# Finding the share of Sr replaced by Ba that gives SrAlSiH (P3m1) a set density

The task: find the share of Sr replaced by Ba that gives SrAlSiH (P3m1) a density of 3.251 g/cm³, within 0.030 g/cm³. We calculate with PET-OMAD-S in UPET 0.3.1. We restrict the search to the settings we can compute, which are 0, 33.3, 66.7 and 100 %.

Run one uses 66.7 % and yields 3.722 g/cm³. The value is too high. One run does not show which way to go, so we try 0 %. It gives 3.247 g/cm³. This meets the target of 3.251 g/cm³. The search ends. Between the runs, exactly 3.251 g/cm³ lies at about 0.6 %.